Task: find the pressure at which KLaTi2O6 (Amm2) has a volume per atom of 11.65 Å³, give or take 0.03 Å³. Each run uses PBE in Quantum ESPRESSO 7.5. Calculations can be run at 0, 2, 4 and 8 GPa, and at no other setting.

Run one, at 0 GPa, returns 12.26 Å³. So far the value is too high. Since pressure lowers the volume per atom, the search moves to 4 GPa. The result is 11.91 Å³. A straight line through the last two runs reaches the target at about 7.0 GPa. The nearest setting available is 8 GPa. It gives 11.67 Å³. This is within the tolerance, so the search ends.